This section searches 12 crystals that contain silicon for one with a band gap of 1.672 eV, to within 0.100 eV. Candidates are calculated one at a time with PBE in GPAW with local orbitals. For all candidates the mean atomic mass is available in advance, as shown below.

| candidate | mean atomic mass (u) |
|---|---|
| GeSiC2 (P3m1) | 31 |
| ZrSiO4 (I-4m2) | 31 |
| ZnSiO3 (Ibam) | 28 |
| Co2PtIrSi4 (Pm) | 77 |
| Si2GeSb4 (P2_1/m) | 88 |
| ZrSiC2 (Pmc2_1) | 36 |
| SnSiO4 (I4_1md) | 35 |
| Si5Sn4C (Cm) | 63 |
| Pt2SiGe (Pmn2_1) | 123 |
| Si2GeN4 (P2_1/m) | 26 |
| TiSiSn2O8 (Immm) | 37 |
| Cd4SiSnO8 (F-43m) | 52 |

Among crystals that contain silicon, earlier results show that those with a higher mean atomic mass mostly have a smaller band gap. This trend guided the choice of candidates.

Starting with ZnSiO3, the calculated band gap is 3.391 eV.

Since the result lies above the target, the next candidate should have a higher mean atomic mass. This is Si5Sn4C, with 63 u, and its calculation gives 0.000 eV.

The last two results define a straight line that reaches the target at a mean atomic mass of about 46 u. Of the candidates not yet calculated, Cd4SiSnO8 (52 u) is closest, and its result is 0.327 eV.

With the result too low, GeSiC2 is chosen next for its lower mean atomic mass of 31 u. It gives 1.720 eV.

With this result the search is complete: this crystal is the one that was looked for, and it took four runs to find it.